Task: set the biaxial strain in the (001) plane so that the density of In4As2PN (Cm) is 5.65 g/cm³, within 0.01 g/cm³. Method: PBEsol. Program: VASP 6.6.1. The available settings are 0, +0.8, +1.6 and +2.4 %. No other setting can be run.

First run at +1.6 %. Result: 5.61 g/cm³. The value is too low. We know that stretching a crystal usually lowers its density. So we move to +0.8 %. The result is 5.65 g/cm³. The target 5.65 g/cm³ is met within the tolerance. The search ends here.